The biaxial strain in the (010) plane at which WMo3S8 (Imm2) reaches a target minimum direct gap

At which biaxial strain in the (010) plane does the minimum direct gap of WMo3S8 (Imm2) come to 1.70 eV? We accept results within 0.03 eV. The calculations use GFN1-xTB in tblite. The structures used here come from an earlier relaxation with PBE+D3(BJ). The runs are limited to -1.5, 0, +1.5 and +3 %.

The first result, at 0 %, is 1.51 eV. This is too low. One run does not show which way to go. So we make a second run at +3 %. It gives 1.13 eV.

The last two runs give a linear estimate of about -1.5 %. The nearest available setting is -1.5 %. It gives 1.68 eV. That is close enough to the target of 1.70 eV. The search stops here.

Here are all the runs, from first to last.

```
strain (%)  minimum direct gap (eV)
0                              1.51
3                              1.13
-1.5                           1.68
```